Finding the pressure that gives WMoP2Cl2 (P-6m2) a chosen mean nearest-neighbour distance

At which pressure does the mean nearest-neighbour distance of WMoP2Cl2 (P-6m2) come to 2.483 Å, within 0.001 Å? We determine this with PBE+D3(BJ) in GPAW. Only the settings 0, 1.5, 3 and 6 GPa are open to calculation.

The search begins at 0 GPa, where the result is 2.495 Å.

The current result is too high. It is known that pressure usually brings the atoms closer together. The search accordingly steps to 3 GPa, where the value becomes 2.483 Å.

The value falls within the tolerance, and the search concludes here.